We want the lattice parameter a of HgTe (zinc blende) to come to 6.3605 Å, within 0.0200 Å, by changing the share of Te replaced by Se. Calculations with PBE in the unnamed plane-wave code show when it does. The choice is limited to 0, 25, 50, 75 and 100 %, the only settings at which runs can be made.

A first run at 0 % gives 6.6516 Å. The first result, taken at an end of the range, was too high. That leaves settings on one side only, so we go on with 50 %, which yields 6.4588 Å. A straight line through the last two runs reaches the target at about 75 %. The nearest available setting is 75 %, which gives 6.3603 Å. That is close enough to 6.3605 Å, so we stop.